The task is to find the biaxial strain in the (110) plane at which the mean nearest-neighbour distance of W (bcc) reaches 2.7559 Å, within 0.0007 Å. Calculations with revPBE in SIESTA answer it. Only 0, +0.75, +1.5 and +2.25 % can be used. Other settings are not available for runs.

The first run is at 0 %. It gives 2.7697 Å. The first run used the setting at one end of the range. Its value was too high. Only settings on one side remain. The next run uses +0.75 %. It gives 2.7634 Å.

A straight line through the last two runs reaches the target at about +1.64 %. The nearest available setting is +1.5 %. It gives 2.7595 Å. A linear estimate from the last two runs points to about +2.19 %. The closest setting that can be used is +2.25 %. The result there is 2.7563 Å. The result meets the target of 2.7559 Å within the tolerance. The search stops after four runs.